I searched for the strain along [111] under uniaxial stress at which the mean nearest-neighbour distance of HgF2 (fluorite) comes to 2.4050 Å, with a tolerance of 0.0020 Å, running PBE+D3(BJ) in SIESTA 5.4.2. I can only run the calculations at -2.4, -1.6, -0.8 and 0 %, so the answer has to come from one of those settings.

At 0 % the first calculation gives 2.4215 Å.
The current value is too high. I went to −1.6 % because stretching a crystal usually moves its atoms apart, and that run returned 2.3917 Å.
A linear estimate from the last two runs gives roughly −0.89 %, so the next run was at −0.8 %, the closest I can do, with 2.4063 Å.
That is within the tolerance, so I stopped there.